Reaching a target electron affinity for Si (P6_3/mmc) by adjusting the thickness of a hydrogen-capped film with (11-20) faces

Which thickness of a hydrogen-capped film with (11-20) faces gives Si (P6_3/mmc) an electron affinity of 3.22 eV? We accept any result within 0.04 eV. To find out, we run PBE calculations in GPAW 26.7.0. The crystal structures were relaxed before these calculations. This was done with another method, PBEsol. Keep in mind that only a few settings are available. They are 3.8, 5.7, 7.7 and 9.6 Å.

Let us start with 3.8 Å. The result is 2.58 eV. A result that is too low at the outermost setting leaves only one direction open. The subsequent run therefore used 7.7 Å, for which the value was 3.23 eV. The target is reached at 7.7 Å. The calculated value there is 3.23 eV. We used two runs in total.